# Which of the crystals that contain aluminium meets the volume per atom target

Target: a volume per atom of 13.65 Å³, within 0.30 Å³, among 13 crystals that contain aluminium. Calculations run one candidate at a time, with r2SCAN in VASP 6.6.1.

Known mean atomic mass of each candidate:

```
candidate     structure  mean atomic mass (u)
AlN            P6_3/mmc                    20
Al7Ru8             C2/m                    66
GaAlN2             R-3m                    31
Al2Pt      antifluorite                    83
Al3InN4            Pmm2                    31
Al2O       antifluorite                    23
AlRu             P4/mmm                    64
TiAl3              I4mm                    32
Al3Cu              P4mm                    36
YbAl3        Cu3Au type                    63
ScAl2       cubic Laves                    33
AlN                 R3m                    20
AlCo          CsCl type                    43
```

The choice follows earlier results for crystals that contain aluminium: those with a higher mean atomic mass mostly have a larger volume per atom as well.

First candidate: AlRu, with a volume per atom of 13.26 Å³. That is below the target, so the next candidate should have a higher mean atomic mass: Al7Ru8, whose mean atomic mass is 66 u. It gives 13.77 Å³. Found after two runs: this crystal is within the tolerance of the target value.